Here the goal is a minimum direct gap of 1.03 eV, to within 0.20 eV, and the candidates are 13 crystals that contain gallium. Using HSEsol in the unnamed plane-wave code, we calculate them one at a time. For the geometry, an earlier relaxation with PBEsol was used. To guide the search, the mean atomic mass of each candidate is listed below:

| candidate | structure | mean atomic mass (u) |
|---|---|---|
| AlGaHgSe4 | I-4 | 87.6 |
| GaInSbAs | P3m1 | 95.3 |
| GaBAs2 | R3m | 57.6 |
| Sc2GaIn2N5 | Cm | 45.9 |
| Sc4AlGaIn4N10 | Pm | 43.8 |
| GaIn2P3 | Imm2 | 65.4 |
| LaY2GaO6 | P3m1 | 48.2 |
| LaYGa2O6 | P4/mmm | 46.3 |
| AlGaO3 | C2/m | 28.9 |
| GaTlTe2 | I4/mcm | 132.3 |
| AlGa2SbP2 | Imm2 | 58.4 |
| YGa2BN4 | Cm | 36.9 |
| AlGa2Sb3 | P3m1 | 88.6 |

Among crystals that contain gallium, a higher mean atomic mass has mostly gone together with a smaller minimum direct gap in earlier results. That helps decide which candidate to try. We start with Sc4AlGaIn4N10, which comes out at 2.95 eV. The result is above the target, so we turn to a crystal with a higher mean atomic mass, namely AlGaHgSe4 (87.6 u), which gives 2.19 eV. That is too high, so the next pick has a higher mean atomic mass: GaInSbAs, at 95.3 u. It gives 0.36 eV. A linear estimate from the last two results points to a mean atomic mass near 92.5 u. Of those still untested, AlGa2Sb3 is closest at 88.6 u, and it comes out at 0.84 eV. This crystal fits the target of 1.03 eV, and the search ends here.